# A wanted minimum direct gap within a set of crystals that contain gallium

Which of these 14 crystals that contain gallium has a minimum direct gap of 1.018 eV, within 0.070 eV? We calculate the minimum direct gap with HSE06@PBE in GPAW, one candidate at a time. Before these calculations, the structures had been relaxed with PBE, which is not the method used for the values here.

For every candidate we already know the mean atomic mass, as the following table shows.

```
candidate	structure	mean atomic mass (u)
Ga6P5N	C222	48.9
AlGa5As6	C222	68.8
YGa3N4	Cm	44.3
NaGaO2	P6_3/mmc	31.2
Ga2AsP	P2_1/m	61.3
YGaN2	R-3m	46.7
AlGa3S6	Cm	42.9
GaInS3	R32	56.1
Al2Ga4As3P3	Cm	54.2
GaHgSe2	I-42m	107.1
GaAlAs2	P-4m2	61.6
YGaAs2	P3m1	77.1
GaN	zinc blende	41.9
K4LiGaF8	C2/m	27.5
```

We can use what is known about crystals that contain gallium. In earlier results, those with a higher mean atomic mass mostly had a smaller minimum direct gap, and we choose the next candidate accordingly. For AlGa3S6, our first candidate, the calculation gives 2.052 eV. Too high. We therefore choose GaInS3, with a higher mean atomic mass of 56.1 u, and obtain 1.193 eV. The linear estimate gives a mean atomic mass of about 58.8 u. The nearest candidate left is Ga2AsP, whose mean atomic mass is 61.3 u, and its result is 1.043 eV. This result agrees with 1.018 eV within the tolerance, and the search ends with this crystal after three runs.